Searching crystals of four elements for a given band gap

Here the aim is to find, among 13 crystals of four elements, one with a band gap of 3.4 eV, within 0.1 eV. The calculations use PBEsol in CP2K and cover one candidate at a time. The table below lists the mean nearest-neighbour distance of each candidate. These values come from earlier calculations.

\begin{tabular}{lrr}
\hline
candidate & structure & mean nearest-neighbour distance (Å) \\
\hline
SnPbSbN & P3m1 & 2.45 \\
Ge2SnPb5C2 & R3m & 2.58 \\
SrCaZr2O6 & Imm2 & 2.16 \\
Na3LuY2S6 & C2/m & 2.74 \\
BaSc2TiO6 & R32 & 1.98 \\
SrSnPCl & R3m & 2.84 \\
Cs2Cd2Br5Cl & I4/mmm & 2.94 \\
LaYGa2O6 & P4/mmm & 2.07 \\
Al5Ni3CuRh & P4mm & 2.51 \\
MnCu2SnSe4 & I-42m & 2.45 \\
CsMo2BiO8 & P-3m1 & 1.94 \\
SrYGaO4 & I4mm & 2.06 \\
GePbTeSe & P4/mmm & 3.03 \\
\hline
\end{tabular}

Among crystals of four elements, the mean nearest-neighbour distance and the band gap mostly move in opposite directions. So a larger mean nearest-neighbour distance points to a smaller band gap. This guides the next choice.

The first calculation is for Na3LuY2S6. Its band gap is 2.2 eV. Since this is too low, SnPbSbN is chosen next. Its mean nearest-neighbour distance, 2.45 Å, is smaller. It gives 0.0 eV. For SnPbSbN, the value moved away from the target, against the rule. The mean nearest-neighbour distance alone does not decide the result. The search continues. To raise the result, a candidate with a smaller mean nearest-neighbour distance is selected: CsMo2BiO8 (1.94 Å), giving 3.4 eV. This is the crystal that was looked for. The search ends here.